We now ask which of 14 crystals that contain bromine has a band gap of 4.716 eV, within 0.200 eV, calculating the band gap for one candidate at a time with r2SCAN+rVV10 in VASP. The crystal structures used here had been relaxed beforehand with PBE. As a guide, the following table gives the known mean atomic mass of each candidate.

```
candidate   structure  mean atomic mass (u)
K2SnBr6         Fm-3m                 75.15
Cs4SnPBr3       P-6m2                102.34
Li4BrCl3         R-3m                 26.75
CsRbLi4Br6       C2/m                 60.46
AgBr        rock salt                 93.89
K2SeBr6         Fm-3m                 70.73
KNa2SbBr6        P4/m                 68.63
Ag2BrCl        P4/mmm                 82.77
Rb4CuBiBr3      P-6m2                 94.90
Rb4P3Br3           Cm                 67.45
SrBrF          P4/nmm                 62.17
Cs4P3Br3           Cm                 86.43
Cs2InAuBr6     Pmn2_1                105.70
NaCaLaBr6        P312                 75.71
```

For crystals that contain bromine, earlier results suggest that the mean atomic mass and the band gap tend to move in opposite directions: a higher mean atomic mass mostly comes with a smaller band gap. This helps us choose among the candidates.

We start with AgBr, whose band gap comes out as 1.193 eV. Since the value is too low, the search turns to a lower mean atomic mass, choosing CsRbLi4Br6 (60.46 u). It gives 4.790 eV. This crystal thus meets the target of 4.716 eV within the tolerance, and the search is complete after two runs.